## Selection of a crystal with a chosen density of states near the Fermi level from crystals with the cubic perovskite structure

The search concerns 9 crystals with the cubic perovskite structure. The aim is to find one with a density of states near the Fermi level of 1.68 states/eV per atom ± 0.03 states/eV per atom, calculating the candidates one at a time with MS2 in VASP 6.6.1. For each candidate, the mean nearest-neighbour distance is already available from previous calculations.

\begin{tabular}{lr}
\hline
candidate & mean nearest-neighbour distance (Å) \\
\hline
BaCrO3 & 2.115 \\
YAlRh3 & 2.419 \\
SrRuSe3 & 2.669 \\
YGaRh3 & 2.440 \\
AlGaO3 & 1.962 \\
AlInO3 & 1.983 \\
BaNbO3 & 2.231 \\
BaWO3 & 2.184 \\
BaMoO3 & 2.185 \\
\hline
\end{tabular}

For crystals with the cubic perovskite structure, earlier results indicate that the density of states near the Fermi level is mostly higher where the mean nearest-neighbour distance is larger. This serves as a guide.

For the first candidate, AlInO3, the calculated density of states near the Fermi level is 0.20 states/eV per atom.

Since the value is too low, the search moves to a larger mean nearest-neighbour distance. SrRuSe3, with 2.669 Å, gives 1.69 states/eV per atom.

SrRuSe3 gives 1.69 states/eV per atom and satisfies the requirement. In total, two runs were made.